Search over strain along [111] under uniaxial stress for BeSe (zinc blende). Goal: volume per atom = 17.039 Å³ within 0.020 Å³. Runs: PBEsol, VASP. Runs are available only at -1.5, -0.75, 0, +0.75 and +1.5 %.

Run 1, at −0.75 %: 16.837 Å³.

Value so far is too low. Since stretching a crystal usually gives it more volume, the next setting is 0 %, which gives 16.920 Å³.

From a linear fit to the last two runs, target near +1.08 %. Closest setting +0.75 % gives 17.005 Å³.

The last step helped but did not reach the target, so +1.5 % is next. It gives 17.090 Å³.

Search ends without a match. The target, 17.039 Å³, falls between the results for the adjacent settings +0.75 % and +1.5 %, and both miss the tolerance. +0.75 % comes closest with 17.005 Å³. A straight line between them crosses the target near +1.05 %.

Summary of all runs above, oldest first:

| strain (%) | volume per atom (Å³) |
|---|---|
| −0.75 | 16.837 |
| 0 | 16.920 |
| 0.75 | 17.005 |
| 1.5 | 17.090 |